Which of 15 crystals that contain cadmium has a volume per atom of 13.359 Å³, within 0.900 Å³? To answer this, candidates are calculated one after another with HSE06 in the unnamed plane-wave code.

The mean atomic mass is already known for each candidate and is listed in the table below.

```
candidate	mean atomic mass (u)
Sr2CdPt (R3m)	120.7
Zr4Ti4CdAg3 (I4mm)	82.7
CdSnAsP (R3m)	84.3
MgCd4Te5 (R3m)	111.2
CdCu2SiTe4 (I-42m)	97.2
CdCu2SnTe4 (Aem2)	108.6
SrCdO2 (P4/mmm)	58.0
MgCdS2 (P-4m2)	50.2
CdAg2GeTe4 (I-42m)	113.9
HgCdTe2 (P3m1)	142.1
Mg2Cd2Te3S (Cm)	86.0
La2MnCdO6 (R-3)	54.1
CdCu2SiSe2S2 (Fmm2)	61.2
CdWN2 (P6_3/mmc)	81.1
Cd2Ge2AsP3 (C2)	67.2
```

Among crystals that contain cadmium, a higher mean atomic mass has mostly come with a larger volume per atom in earlier results. The search used this to decide which candidate to try.

The first candidate is CdCu2SiSe2S2, and its volume per atom comes out as 21.028 Å³.

The value lies above the target. The next candidate, La2MnCdO6, has a lower mean atomic mass of 54.1 u and gives 12.860 Å³.

La2MnCdO6 reaches the target with 12.860 Å³, and the search stops after two runs.